Target: a formation energy of −1.07 eV/atom ± 0.05 eV/atom, sought among 12 crystals that contain magnesium. Each candidate is a separate HSE06 calculation in VASP 6.6.1.

The candidates and their previously known mean atomic mass are listed here.

```
candidate	structure	mean atomic mass (u)
Mg2CdSe3	Cc	66
Mg2SiPbP4	I-4	51
MgIn2SnAs4	P1	84
Mg2CdSeS2	Cmc2_1	51
MgS	P4_2/mnm	28
CaMgInAgSe4	I-4	75
Mg2AuAs	Heusler	80
Sr2MgSb2	Cmc2_1	89
MgGeN2	I-42d	31
Mg5TeSe2S2	Cm	47
MgSiAs2	I-42d	51
MgGeO3	Cmcm	29
```

Among crystals that contain magnesium, a higher mean atomic mass has mostly gone with a higher formation energy in earlier results. The search used this as a guide.

A first calculation for MgS returns −1.53 eV/atom.

As the result falls short of the target, the next candidate has a higher mean atomic mass. Mg5TeSe2S2 (47 u) yields −1.33 eV/atom.

Taking the last two results as points on a straight line places the target at a mean atomic mass near 72 u. With 75 u, CaMgInAgSe4 is the nearest remaining candidate. It gives −1.11 eV/atom.

This crystal is therefore the one sought, and the search ends here.